**Crystals that contain nitrogen: a search by transverse speed of sound**

Among 10 crystals that contain nitrogen, which one has a transverse speed of sound of 3.89 km/s, within 0.07 km/s? Calculations with r2SCAN in VASP check one candidate at a time.

The candidates and their known mean atomic mass are listed here.

<table>
<tr><th>candidate</th><th>mean atomic mass (u)</th></tr>
<tr><td>Al4CSN2 (I-42m)</td><td>23</td></tr>
<tr><td>GaB2PN2 (P3m1)</td><td>25</td></tr>
<tr><td>InN (rock salt)</td><td>64</td></tr>
<tr><td>Ti3GaN4 (Pm-3m)</td><td>34</td></tr>
<tr><td>AlIn5N6 (P31m)</td><td>57</td></tr>
<tr><td>Al3As2N (Cmc2_1)</td><td>41</td></tr>
<tr><td>ZrHf3N4 (Pm-3m)</td><td>85</td></tr>
<tr><td>Y2PN (P4/mmm)</td><td>56</td></tr>
<tr><td>MgTiN2 (I-42d)</td><td>25</td></tr>
<tr><td>AlGa2N3 (Immm)</td><td>35</td></tr>
</table>

For crystals that contain nitrogen, those with a higher mean atomic mass mostly have a lower transverse speed of sound. This guides the choice. Al4CSN2 is calculated first. Its transverse speed of sound is 5.81 km/s. The result is above the target. We pick a crystal with a higher mean atomic mass. This is InN, at 64 u. It gives 3.59 km/s. A straight line through the last two results puts the target at a mean atomic mass of about 58 u. Of those left, AlIn5N6 comes nearest, with 57 u. It gives 3.19 km/s. This is further from the target, not closer. So the mean atomic mass is not the only factor. We go on with the search after AlIn5N6. To bring the value up, the next candidate has a lower mean atomic mass: Al3As2N (41 u). It returns 3.93 km/s. This crystal matches the target. The search ends.